# Finding the biaxial strain in the (001) plane at which TaNb2VO10 (P-4) reaches a target density

The aim is to find the biaxial strain in the (001) plane at which TaNb2VO10 (P-4) has a density of 5.314 g/cm³, within 0.010 g/cm³. Each run is a PBEsol calculation in VASP 6.6.1. Runs are possible at -3.6, -2.4, -1.2 and 0 % only.

The search begins at -2.4 %, which gives 5.228 g/cm³. Because stretching a crystal usually lowers its density, a value that is too low calls for a move toward -3.6 %. That run gives 5.315 g/cm³. This matches the target within tolerance. Two runs in total. For exactly 5.314 g/cm³, interpolation between the runs gives about -3.59 %.